One candidate at a time, the elastic constant C12 of 11 crystals of space group I4_1/amd is calculated with PBEsol in the unnamed code until one lies within 6.00 GPa of 102.98 GPa.

The table below lists the formation energy for each candidate, taken from earlier calculations.

| candidate | formation energy (eV/atom) |
|---|---|
| ThSiO4 | -3.4192 |
| TiB | -0.8651 |
| HfNbC2 | -0.8344 |
| HfCdN2 | -0.7967 |
| ZrTiC2 | -0.8478 |
| HfSiS4 | -1.0604 |
| MoB2 | -0.3509 |
| MoB | -0.5681 |
| TaB2 | -0.7047 |
| ThGeO4 | -2.8377 |
| MnB | -0.5414 |

In earlier results for crystals of space group I4_1/amd, the elastic constant C12 is mostly higher where the formation energy is higher. This is used to choose the next candidate.

A first calculation, for MnB, yields an elastic constant C12 of 175.72 GPa. Since the result is above the target, the next candidate has a lower formation energy. The choice is HfSiS4 (-1.0604 eV/atom), which gives 31.50 GPa. The last two results, joined by a straight line, point to a formation energy near -0.8032 eV/atom. Next is HfCdN2, whose formation energy of -0.7967 eV/atom is closest, and it gives 171.02 GPa. According to a straight line through the last two points, a formation energy of about -0.9253 eV/atom should meet the target. The closest remaining choice, TiB at -0.8651 eV/atom, gives 97.99 GPa. This crystal is the one the search was looking for, found after four runs.